The target is a band gap of 1.117 eV, within 0.200 eV. The candidates are 14 crystals that contain potassium. They are calculated one after the other with HSE06 in VASP. All structures come from an earlier relaxation with PBE. Each candidate's mean atomic mass is already available. The table shows it:

```
candidate           structure  mean atomic mass (u)
KLaTi2O6                Fm-3m                  37.0
CsK3Ag2Bi2                 Pm                 110.5
KVH3         cubic perovskite                  18.6
KTaSe3       cubic perovskite                  91.4
KCdCl3                   Pnma                  51.6
K2YAuCl6                Fm-3m                  57.7
K2AgAs                   Cmcm                  65.2
KLaHf2O6                 Amm2                  63.1
KOs2S6                  Fd-3m                  68.0
K2TiHgTe4               I-42m                 104.6
K3Cr2AgO8               P-3m1                  32.7
KLiSO                    P3m1                  23.5
KNbCu2Se4                Ama2                  71.9
KNaPt4Se3S3                Cm                  98.0
```

Earlier work on crystals that contain potassium links mean atomic mass to band gap. A higher mean atomic mass mostly comes with a smaller band gap. The choice of candidates follows this. The first candidate is KCdCl3. Its band gap comes out at 4.957 eV. Too high. Next comes K2TiHgTe4, whose mean atomic mass is higher at 104.6 u. Its result is 2.031 eV. The result is above the target, so we pick a crystal with a higher mean atomic mass. This is CsK3Ag2Bi2, with 110.5 u. It yields 1.112 eV. Its result meets the target of 1.117 eV. This crystal is the answer.